# A search through films with (11-20) faces that contain oxygen for a specific electron affinity

The question is which of 9 films with (11-20) faces that contain oxygen has an electron affinity of 4.32 eV, within 0.10 eV. The electron affinity is calculated with LDA in GPAW, one candidate at a time. Before these calculations, the structures had been relaxed with a different method, PBEsol. The band gap of every candidate is available from previous calculations, listed below.

| candidate | crystal structure | film | band gap (eV) |
|---|---|---|---|
| MgBeO2(11-20) | P3m1 | 7.5 Å | 3.39 |
| Li2NbBiO6(11-20) | R-3 | 7.8 Å | 0.88 |
| MgO(11-20) | wurtzite | 9.9 Å | 3.12 |
| CdO(11-20) | wurtzite | 9.1 Å | 0.53 |
| LiInO2(11-20) | R-3m | 7.9 Å | 1.40 |
| MgZnO2(11-20) | P3m1 | 6.5 Å | 2.20 |
| LiNbO3(11-20) | R3c | 10.3 Å | 3.08 |
| TaAgO3(11-20) | R-3c | 8.2 Å | 1.63 |
| Al2O3(11-20) | R-3 | 9.6 Å | 3.62 |

What helps in picking candidates is that, for films with (11-20) faces that contain oxygen, earlier results mostly pair a larger band gap with a smaller electron affinity.

For MgBeO2(11-20), the first one tried, the electron affinity is 2.25 eV. The result is below the target, so I moved to a crystal with a smaller band gap, namely LiInO2(11-20) (1.40 eV). That gives 4.28 eV. So this crystal is the one, found after two runs.